8 elemental crystals are candidates. Target maximum zone-centre phonon frequency without LO shift: 206.60 cm⁻¹, within 10.00 cm⁻¹. Each is calculated in turn with PBE+D3(BJ) in Quantum ESPRESSO.

Earlier calculations give the volume per atom of each candidate:

\begin{tabular}{lr}
\hline
candidate & volume per atom (Å³) \\
\hline
P (Cmce) & 17.6 \\
Ge (P6\_3/mmc) & 23.1 \\
Te (P3\_221) & 31.8 \\
C (diamond) & 5.6 \\
Sn (P6\_3/mmc) & 35.4 \\
Se (P3\_221) & 24.4 \\
S (P3\_221) & 23.4 \\
Se (P3\_121) & 24.4 \\
\hline
\end{tabular}

Among elemental crystals, a larger volume per atom has mostly gone with a lower maximum zone-centre phonon frequency without LO shift in earlier results. The choice follows this.

First candidate: S, maximum zone-centre phonon frequency without LO shift 460.42 cm⁻¹. The result is too high, so Te follows, its volume per atom larger at 31.8 Å³. Result 125.53 cm⁻¹. The value lies below the target, and a candidate with a smaller volume per atom is taken: Se (P3_221) (24.4 Å³), which gives 202.81 cm⁻¹. This crystal lies within tolerance of the target, and the search is complete.